Search for a target Young's modulus among crystals of space group P4/mmm

Calculations with PBE in VASP 6.6.1, made for one candidate at a time, are used to identify which of 11 crystals of space group P4/mmm has a Young's modulus of 233 GPa, within 9 GPa.

For each candidate, the mean nearest-neighbour distance is known from earlier calculations and is given here.

```json
[
  {"candidate": "ZnNi", "mean nearest-neighbour distance (Å)": 2.5258},
  {"candidate": "Cs2IBr", "mean nearest-neighbour distance (Å)": 3.8962},
  {"candidate": "VRuSi2", "mean nearest-neighbour distance (Å)": 2.5550},
  {"candidate": "Ti2CN", "mean nearest-neighbour distance (Å)": 2.1440},
  {"candidate": "CuSnPF", "mean nearest-neighbour distance (Å)": 2.2637},
  {"candidate": "Ca2ZrTiO6", "mean nearest-neighbour distance (Å)": 2.1262},
  {"candidate": "RbMg2AgF6", "mean nearest-neighbour distance (Å)": 2.1771},
  {"candidate": "HfGeN2", "mean nearest-neighbour distance (Å)": 2.2765},
  {"candidate": "BaSrZr2O6", "mean nearest-neighbour distance (Å)": 2.2668},
  {"candidate": "TaRuC2", "mean nearest-neighbour distance (Å)": 2.1988},
  {"candidate": "Sr2HfPbO6", "mean nearest-neighbour distance (Å)": 2.2539}
]
```

For crystals of space group P4/mmm, earlier results indicate that the Young's modulus is mostly lower where the mean nearest-neighbour distance is larger. This trend guides the choice.

The search starts with ZnNi, whose Young's modulus is found to be 161 GPa.

The value is below the target. Moving to a smaller mean nearest-neighbour distance, the search turns to Sr2HfPbO6 (2.2539 Å), which gives 191 GPa.

Since the result falls short of the target, the next candidate is Ca2ZrTiO6, with a smaller mean nearest-neighbour distance of 2.1262 Å. Its result is 231 GPa.

In total three runs were needed to find the crystal that was looked for.